Here the task is to tune the biaxial strain in the (0001) plane until the density of SiO2 (P3_221) is 2.62 g/cm³, within 0.01 g/cm³. The runs are done with PBEsol in Quantum ESPRESSO. Keep in mind that runs exist for -1, -0.5, 0, +0.5 and +1 % only.

We start at 0 % and get 2.59 g/cm³. The current value is too low. We know that stretching a crystal usually lowers its density. That points to -1 % as the next setting, and it gives 2.64 g/cm³. Drawing a straight line through the last two results, we expect the target at about -0.60 %. We run at the closest available setting, -0.5 %, and get 2.62 g/cm³. We are within the tolerance now, so the search stops here after three runs.

The table below lists all the runs described above, in the order in which they were made.

| strain (%) | density (g/cm³) |
|---|---|
| 0 | 2.59 |
| -1 | 2.64 |
| -0.5 | 2.62 |